The task is to find the strain along [110] under uniaxial stress that brings the transverse strain of AlInP2 (P-4m2) to -0.37 %. A deviation of up to 0.05 % is accepted. We use PET-OMat-S in UPET 0.3.1. We can compute results at -1.6, -0.8, +0.8 and +1.6 %, and at no other setting.

The first run, at -0.8 %, gives 0.28 %. The current result is too high. Because a crystal that is stretched in one direction usually shrinks across it, the search turned to +1.6 %, which gave -0.53 %. The last two runs suggest, on a straight line, about +1.13 %. So the next run is at +0.8 %, the nearest setting. It gives -0.27 %. The search ends without a match. The settings +0.8 % and +1.6 % are neighbours, and the target of -0.37 % lies between their results. Neither result is within the tolerance. The closest is +0.8 %, with -0.27 %. A straight line between the two results reaches the target at about +1.11 %.